We wanted to find the pressure at which W3MoO12 (P4mm) had a lattice parameter a of 7.5287 Å, give or take 0.0080 Å. For that we ran PBEsol in VASP 6.6.1. Only the settings 0, 4, 8, 12 and 16 GPa are admissible for the calculations.

Our first try was at 4 GPa, which came out at 7.4869 Å. Since pressure usually shortens the lattice parameters, and our value was too low, we went to 0 GPa next. It came out at 7.5251 Å. That fell inside the tolerance, and we were done after two runs.